The objective was a density of 5.044 g/cm³ (tolerance 0.008 g/cm³) for BaF2 (fluorite), adjusted through the biaxial strain in the (001) plane. Runs were done in SIESTA with PBEsol. The calculations could be set up at -3, -2, -1 and 0 % and at no other settings.

Run one was done at 0 % and gave 4.994 g/cm³. The last result was too low. The next setting, −2 %, was chosen on the side indicated by the fact that stretching a crystal usually lowers its density. It gave 5.099 g/cm³.

A straight-line estimate through the last two results gave roughly −1.0 %. Rounded to the nearest available setting, −1 %, this yielded 5.046 g/cm³. This was within the tolerance, and the search ended after three runs.

All runs from the steps above were collected in the table below, earliest first.

| strain (%) | density (g/cm³) |
|---|---|
| 0 | 4.994 |
| −2 | 5.099 |
| −1 | 5.046 |